### The formation energy of crystals that contain bismuth and the search for a match

Among 9 crystals that contain bismuth, we look for one with a formation energy of -1.968 eV/atom, within 0.090 eV/atom. The formation energy is calculated for one candidate at a time with PBEsol in Quantum ESPRESSO. Previous calculations have established the mean nearest-neighbour distance of every candidate. These values are collected in the following table.

| candidate | mean nearest-neighbour distance (Å) |
|---|---|
| BaSrBi (I4/mmm) | 3.4251 |
| AlIn5Bi6 (P-4m2) | 3.0837 |
| ScAl2BiO6 (P-3m1) | 1.9353 |
| In5BiSb4 (R3m) | 2.8313 |
| Ca4BiSbO (I4mm) | 2.6845 |
| ScBiO3 (P4mm) | 2.0532 |
| YBi2IO4 (P4/mmm) | 2.4243 |
| GeBiSbSe4 (I-4m2) | 2.8068 |
| Li2PbBiSb (P4mm) | 2.9058 |

Among crystals that contain bismuth, a larger mean nearest-neighbour distance has mostly gone together with a higher formation energy in earlier results, and the search makes use of this. For In5BiSb4, tried first, the formation energy is -0.039 eV/atom. This is too high, so the next candidate should have a smaller mean nearest-neighbour distance: ScAl2BiO6, with 1.9353 Å. It gives -2.640 eV/atom. Joining the last two results with a straight line points to a mean nearest-neighbour distance near 2.1668 Å. The closest remaining candidate is ScBiO3, at 2.0532 Å, which yields -2.336 eV/atom. This is too low, so the next candidate should have a larger mean nearest-neighbour distance: YBi2IO4, with 2.4243 Å. It gives -2.013 eV/atom. This result is within the tolerance, and so this crystal is the answer to the search.